The band gap of NaN3 (C2/m) was to be brought to 4.08 eV, within 0.02 eV, by choice of the pressure. The runs used PBEsol in Quantum ESPRESSO 7.5. Only the settings 0, 1.5, 3, 4.5 and 6 GPa were available for the runs.

The search began at 0 GPa, which gave 3.91 eV. After the first run at an extreme setting gave a value that was too low, the search was limited to settings on one side. The result for 3 GPa was 4.20 eV. A linear estimate from the last two runs put the target at about 1.8 GPa. The run was made at 1.5 GPa, the nearest available, and gave 4.07 eV. The value lay within the tolerance, which ended the search.